There are 8 candidates, all crystals with the cubic perovskite structure. The goal is a band gap of 1.561 eV, with a tolerance of 0.080 eV. Calculations use PBE+D3(BJ) in VASP, one crystal at a time.

Each candidate has a formation energy from earlier calculations. These are listed below.

| candidate | formation energy (eV/atom) |
|---|---|
| MgAgF3 | -2.5073 |
| CsTlI3 | -1.1219 |
| AlInO3 | -1.9375 |
| CsCdBr3 | -1.4587 |
| CsPbCl3 | -1.6475 |
| CsPbI3 | -1.2588 |
| CsHgBr3 | -1.2089 |
| CsTlBr3 | -1.3193 |

The choice is guided by earlier results for crystals with the cubic perovskite structure. There, a higher formation energy usually means a smaller band gap.

1. The first candidate is CsTlI3. Its band gap comes out at 0.000 eV.
2. Too low. AlInO3, with a lower formation energy of -1.9375 eV/atom, comes next. It yields 0.000 eV.
3. The result falls short of the target. So the search moves to a lower formation energy, picking MgAgF3 (-2.5073 eV/atom). The result is 2.065 eV.

The target of 1.561 eV was not reached. The results point to a formation energy between -2.5073 eV/atom and -1.9375 eV/atom for the wanted crystal. This follows from the rule that guided the search. No untried candidate has a formation energy in that window. The best result was 2.065 eV, for MgAgF3.